The aim is to find the pressure at which Ba2NbSnO6 (P4/mmm) attains a density of 7.27 g/cm³, to within 0.03 g/cm³. Calculations with r2SCAN in VASP provide the answer. Runs are available at 0, 5, 10 and 15 GPa and at no other settings.

The first run, at 5 GPa, gives 7.04 g/cm³. The search now has a value that is too low. Because pressure raises the density, it turns to 15 GPa, and this run produces 7.43 g/cm³. The two most recent runs define a straight line that meets the target at about 10.9 GPa. The run at 10 GPa, the nearest available setting, gives 7.26 g/cm³. With this result inside the tolerance, the search concludes.